Among 12 crystals that contain hydrogen, a crystal with a Young's modulus of 34.9 GPa ± 2.0 GPa is sought. Candidates are calculated one after another using SIESTA 5.4.2 at the PBEsol level. Values of mean nearest-neighbour distance from earlier calculations are given for all candidates in the following table.

| candidate | mean nearest-neighbour distance (Å) |
|---|---|
| CsBaH3 (cubic perovskite) | 2.778 |
| K2CaH4 (I4/mmm) | 2.340 |
| CsSrH3 (cubic perovskite) | 2.604 |
| ScH2F (P4/mmm) | 1.950 |
| Na4LiH5 (I4/mmm) | 2.236 |
| LuH2Cl (P6/mmm) | 2.225 |
| NaLiH2 (P4/mmm) | 2.226 |
| KNaH2 (P4/mmm) | 2.632 |
| KNa3H4 (Pm-3m) | 2.528 |
| BaLiPdH3 (P6_3/mmc) | 2.011 |
| TiCrH (Amm2) | 1.828 |
| YHF2 (P4/mmm) | 2.141 |

In earlier results for crystals that contain hydrogen, the mean nearest-neighbour distance and the Young's modulus mostly move in opposite directions: a larger mean nearest-neighbour distance goes with a lower Young's modulus. This trend is used in selecting the next candidate.

Na4LiH5 was calculated first and yielded 53.2 GPa. Since the value was above the target, K2CaH4 was tried next, with a larger mean nearest-neighbour distance of 2.340 Å. The result was 36.1 GPa. The target of 34.9 GPa is thereby met within the tolerance, and this crystal is identified as the one sought.